Among 8 crystals of space group P6_3mc that contain tellurium, we look for one whose formation energy comes to -0.702 eV/atom within 0.030 eV/atom, calculating the formation energy with r2SCAN in the unnamed plane-wave code for one candidate after another.

Earlier calculations provide the volume per atom for every candidate, as collected below.

| candidate | volume per atom (Å³) |
|---|---|
| Zn3PbTe4 | 32.65 |
| BiTeF | 27.95 |
| Zn3CdTe4 | 30.16 |
| LaTeF | 28.22 |
| Zn2HgTe3 | 30.80 |
| ZnTe | 28.60 |
| Zn2CdTe3 | 30.74 |
| HgZnTe2 | 31.90 |

Among crystals of space group P6_3mc that contain tellurium, a larger volume per atom has mostly gone together with a higher formation energy in earlier results. The search makes use of this tendency.

For the first candidate, Zn3CdTe4, the formation energy is found to be -0.553 eV/atom. Being too high, this points towards a smaller volume per atom. The candidate ZnTe, with a volume per atom of 28.60 Å³, gives -0.562 eV/atom. The value is above the target, and the next candidate is therefore LaTeF, whose volume per atom of 28.22 Å³ is smaller. Its result is -2.871 eV/atom. Taken together, the results so far and the rule that guided the search place the wanted crystal at a volume per atom between 28.22 Å³ and 28.60 Å³. None of the candidates not yet computed falls within that interval, so the search ends here without a match. The closest result was that of ZnTe, at -0.562 eV/atom.